This search looked among 9 crystals that contain nickel for one with a maximum zone-centre phonon frequency without LO shift of 695 cm⁻¹, within 20 cm⁻¹. Candidates were calculated one after another using MACE-MPA-0 in MACE.

The mean nearest-neighbour distance of each candidate was known from earlier calculations and is listed below.

```json
[
  {"candidate": "CoNi2B3 (Cmcm)", "mean nearest-neighbour distance (Å)": 1.9420},
  {"candidate": "NiMoSi (half-Heusler)", "mean nearest-neighbour distance (Å)": 2.4218},
  {"candidate": "Co3NiCu2 (Cm)", "mean nearest-neighbour distance (Å)": 2.4588},
  {"candidate": "Ni6Cu2AuSn3 (P-3m1)", "mean nearest-neighbour distance (Å)": 2.5706},
  {"candidate": "Co3Ni3As4P2 (Cm)", "mean nearest-neighbour distance (Å)": 2.2645},
  {"candidate": "GdNiSb (half-Heusler)", "mean nearest-neighbour distance (Å)": 2.7773},
  {"candidate": "CrFeNiCu (P4mm)", "mean nearest-neighbour distance (Å)": 2.4695},
  {"candidate": "FeNi2B3 (C2/m)", "mean nearest-neighbour distance (Å)": 1.9474},
  {"candidate": "TiNi3Ru3Mo (P4mm)", "mean nearest-neighbour distance (Å)": 2.5867}
]
```

Candidates were chosen using a trend seen in earlier results for crystals that contain nickel, where a larger mean nearest-neighbour distance mostly came with a lower maximum zone-centre phonon frequency without LO shift. The first calculation, for Co3Ni3As4P2, gave a maximum zone-centre phonon frequency without LO shift of 364 cm⁻¹. This was too low, so a crystal with a smaller mean nearest-neighbour distance came next: CoNi2B3, with a mean nearest-neighbour distance of 1.9420 Å. It gave 726 cm⁻¹. A linear estimate from the last two results placed the target near a mean nearest-neighbour distance of 1.9696 Å. The closest remaining candidate was FeNi2B3, at 1.9474 Å, which gave 700 cm⁻¹. The value was within the tolerance, so this crystal was taken as the result of the search.